At which strain along [0001] under uniaxial stress does the uniaxial stress of AuSn (NiAs type) come to −1.584 GPa, within 0.100 GPa? This was determined from PBEsol calculations performed in the unnamed plane-wave code. Runs are available at -1, -0.5, +0.5 and +1 % and at no other settings.

The search started at +1 %, where the value obtained was 1.306 GPa.

The value obtained so far was too high. Since more stretching needs more tensile stress, the next run used +0.5 %, which gave 0.682 GPa.

The last two results, joined by a straight line, point to about −1.32 %. A calculation at the nearest available setting, −1 %, gave −1.517 GPa.

The result is within the tolerance, and no further runs were needed. In total the search took three runs.